### Finding a crystal with a chosen ionisation energy among films with (110) faces

Question: which of 11 films with (110) faces reaches an ionisation energy of 5.05 eV, within 0.20 eV? I answer it one calculation at a time, with HSE06 in VASP. Before computing the values, I relaxed the structures with r2SCAN.

The band gap of every candidate is already known from earlier calculations. I list them here.

```
candidate,crystal structure,film,band gap (eV)
PbO2(110),rutile,14.1 Å,0.7
GaSb(110),zinc blende,6.6 Å,0.7
SnSiO4(110),C222_1,15.4 Å,4.4
CsNa2Bi(110),Heusler,5.7 Å,0.4
TiSnS4(110),Imma,5.0 Å,1.8
HgS(110),zinc blende,12.5 Å,1.2
InSb(110),zinc blende,9.2 Å,1.4
ScInN2(110),P4/mmm,4.6 Å,0.7
CuBr(110),zinc blende,10.1 Å,2.5
YPtSb(110),half-Heusler,4.6 Å,0.5
V2Zn2O7(110),C2/m,10.1 Å,3.8
```

I rely on a trend seen in earlier results for films with (110) faces: a larger band gap usually means a higher ionisation energy.

I start with CuBr(110). Its ionisation energy comes out at 6.16 eV. Too high. Moving to a smaller band gap, the next choice is InSb(110) (1.4 eV), which yields 4.94 eV. This crystal meets the target. Done after two runs.